Which of 11 crystals of space group Pnma that contain sulfur has a minimum direct gap of 0.883 eV? A deviation of up to 0.050 eV is accepted. The minimum direct gap is computed with PBE+D3(BJ) in VASP 6.6.1, for one crystal after another. Each candidate's mean atomic mass is available before the search starts. The values are as follows.

| candidate | mean atomic mass (u) |
|---|---|
| CuPS2 | 40 |
| YCuS2 | 54 |
| BiSbS3 | 85 |
| IrS2 | 85 |
| Bi2S3 | 103 |
| BiSCl | 92 |
| SbSI | 94 |
| SbSCl | 63 |
| P2S3 | 32 |
| CuSbS2 | 62 |
| BiSBr | 107 |

Among crystals of space group Pnma that contain sulfur, a higher mean atomic mass mostly goes with a larger minimum direct gap. The search uses this to choose the next candidate.

The search begins with BiSbS3, which gives a minimum direct gap of 1.144 eV. The target is lower than this result. The next choice is SbSCl, whose mean atomic mass is lower, at 63 u. It gives 1.734 eV. The rule of thumb fails for SbSCl, whose result moved away from the target. This shows that the mean atomic mass does not explain everything. The search proceeds. Since the value is too high, the next crystal needs a lower mean atomic mass. P2S3 has a mean atomic mass of 32 u. Its calculated value is 0.848 eV. The sought crystal has been found. No further candidates are checked.